In this example, the question is at which pressure the density of KLiNb2O6 (R32) reaches 4.427 g/cm³, within 0.020 g/cm³. To answer it, we run calculations with SevenNet-0 in SevenNet 0.13.0. For this question, the allowed settings are 0, 3, 6 and 12 GPa. A run at any other setting is not possible.

As a first run, we take 0 GPa. This gives 4.326 g/cm³. So far the value is too low. Since pressure raises the density, the next setting should lie on the side this points to, so we try 3 GPa. It gives 4.428 g/cm³. This result is close enough to the target of 4.427 g/cm³, and the search stops here after two runs. To hit 4.427 g/cm³ exactly, interpolation between the runs points to a setting of about 2.97 GPa.